# Share of Mg replaced by Ca as a handle on the lattice parameter c of MgC2 (P4_2/mnm)

Task: find the share of Mg replaced by Ca at which the lattice parameter c of MgC2 (P4_2/mnm) reaches 5.331 Å, within 0.020 Å. Each trial is an r2SCAN calculation in VASP. For this exercise, the available settings are limited to 0, 37.5, 62.5, 87.5 and 100 %.

Starting at 0 %, the result is 4.921 Å. Since the starting setting was an extreme one and its result came out too low, the search can only move in one direction. Trying 62.5 % gives 5.228 Å. The last two runs, joined by a straight line, point to about 83 %. At 87.5 %, the nearest setting available, the result is 5.288 Å. Since the last step did not go far enough, we continue to 100 % and get 5.339 Å. Since this is within the tolerance, no further runs are needed. In total the search took four runs. If one interpolates between the runs, 5.331 Å itself falls at about 98.0 %.